Selecting one of the crystals that contain selenium by its density of states near the Fermi level

One at a time, candidates from 14 crystals that contain selenium are calculated with LDA in SIESTA 5.4.2, until one shows a density of states near the Fermi level of 0.27 states/eV per atom within 0.02 states/eV per atom. Before these calculations, the structures were relaxed with a different method, r2SCAN. Already available for all candidates is the mean atomic mass, listed here:

| candidate | structure | mean atomic mass (u) |
|---|---|---|
| Hf5Se3S | Cm | 129.05 |
| Ti5Se3S | Cm | 56.48 |
| TiCoCu2Se4 | I-42m | 68.72 |
| HfCoCu2Se4 | I-42m | 85.05 |
| Au3BiSe4 | C2/m | 139.47 |
| PtGe2Te2Se | Imm2 | 112.42 |
| NiSe | NiAs type | 68.83 |
| KNi2Se2 | I4/mmm | 62.89 |
| Ti5Se4 | I4/m | 61.69 |
| Cu3SbSe4 | I-42m | 78.54 |
| CuGe2Te2Se | Imm2 | 90.50 |
| Nb5Se3S | Cm | 81.50 |
| Cu3Se2 | P-42_1m | 69.72 |
| Zr5Se3S | Cm | 80.57 |

The choice is guided by a trend seen in earlier results for crystals that contain selenium: those with a higher mean atomic mass mostly show a lower density of states near the Fermi level. The calculation for Ti5Se4, the first candidate, gives 0.75 states/eV per atom. Too high, so PtGe2Te2Se is tried next, with a higher mean atomic mass of 112.42 u. Its result is 0.28 states/eV per atom. That matches the target of 0.27 states/eV per atom, and the search stops with this crystal.